The question here is at which biaxial strain in the (001) plane the mean nearest-neighbour distance of AlGa2SbAs2 (I-4m2) reaches 2.5428 Å, within 0.0007 Å. Calculations with PBE in VASP answer it. Keep in mind that we can only run the calculations at -0.5, 0, +0.5 and +1 %, so the answer has to be one of those settings.

A first run at 0 % gives 2.5334 Å. The current result is too low, and stretching a crystal usually moves its atoms apart. Putting those two together, the next setting to try was +0.5 %. It gave 2.5382 Å. The last two points, joined by a straight line, hit the target at about +0.98 %. The nearest setting to that is +1 %, which comes out at 2.5430 Å. That is within the tolerance, so the search stops here.